### Selecting from crystals that contain gallium on the basis of longitudinal speed of sound

To find which of 10 crystals that contain gallium reaches a longitudinal speed of sound of 6.6 km/s within 0.1 km/s, calculations with optB86b-vdW in VASP are made candidate by candidate.

The mean nearest-neighbour distance of each candidate is known from earlier calculations and is listed below.

\begin{tabular}{lrr}
\hline
candidate & structure & mean nearest-neighbour distance (Å) \\
\hline
GaAgTe2 & P-4m2 & 2.699 \\
Ru3GaC & Pm-3m & 2.168 \\
Ga2Au & antifluorite & 2.661 \\
LiGa & Fd-3m & 2.690 \\
ScGa3 & Cu3Au type & 2.887 \\
GaAs & zinc blende & 2.471 \\
GaN & zinc blende & 1.957 \\
Ga2Pt & antifluorite & 2.582 \\
GaAgSe2 & P-4m2 & 2.501 \\
GaSb & zinc blende & 2.668 \\
\hline
\end{tabular}

Since earlier results for crystals that contain gallium show a larger mean nearest-neighbour distance mostly going with a lower longitudinal speed of sound, the candidates are chosen accordingly.

The search starts with GaAgTe2, which gives 3.3 km/s.

Since the result is too low, the next candidate has a smaller mean nearest-neighbour distance. This is GaN, at 1.957 Å, and it gives 7.3 km/s.

Linear estimation from the last two results suggests a mean nearest-neighbour distance of about 2.087 Å. Nearest among those left is Ru3GaC, with 2.168 Å, which gives 6.6 km/s.

The crystal thus meets the target within the tolerance, and the search ended.